At which strain along the line at right angles to a shortest lattice vector under uniaxial stress does the minimum direct gap of MoO3 (single layer) reach 2.585 eV, within 0.020 eV? PBE calculations in Quantum ESPRESSO 7.5 answer this. The entries for this crystal cover -1, -0.5, 0, +0.5 and +1 % and no other settings.

Starting at 0 %, the run gives 2.777 eV. Too high so far. A second run at -0.5 % fixes the direction and gives 2.686 eV.

The last two results, joined by a straight line, point to about -1.05 %. At -1 %, the nearest setting, the result is 2.590 eV. The result meets the target of 2.585 eV within the tolerance. The search is complete.